Debye temperature among crystals of space group Pm-3m that contain phosphorus

The aim is to find, among 12 crystals of space group Pm-3m that contain phosphorus, one with a Debye temperature of 298.6 K within 9.0 K. Candidates are calculated one after the other with PET-MAD-S 1.6 in UPET. The mean nearest-neighbour distance of each candidate, known from earlier calculations, is listed below.

| candidate | mean nearest-neighbour distance (Å) |
|---|---|
| Mg3GaP | 2.621 |
| Lu4Bi3P | 3.004 |
| Y3AlP4 | 2.799 |
| Y3ScP4 | 2.804 |
| Lu4PN3 | 2.481 |
| Ca3PF3 | 2.639 |
| Y3TlP4 | 2.855 |
| Lu4Sb3P | 2.956 |
| Y3InP4 | 2.833 |
| La3AlP | 3.002 |
| Ca3PCl3 | 2.843 |
| Lu4As3P | 2.814 |

The choice is guided by earlier results for crystals of space group Pm-3m that contain phosphorus, in which a larger mean nearest-neighbour distance mostly coincides with a lower Debye temperature.

1. The first candidate is La3AlP, with a Debye temperature of 244.0 K.
2. This is too low, so a crystal with a smaller mean nearest-neighbour distance is next: Y3TlP4, with a mean nearest-neighbour distance of 2.855 Å. It gives 321.1 K.
3. Being above the target, this calls for a larger mean nearest-neighbour distance. Lu4Sb3P, at 2.956 Å, gives 279.3 K.

For the target of 298.6 K, the computed values and the search rule place the required mean nearest-neighbour distance between 2.855 Å and 2.956 Å. No remaining candidate has mean nearest-neighbour distance in this range, so the search was stopped after three runs. The nearest value obtained was 279.3 K, for Lu4Sb3P.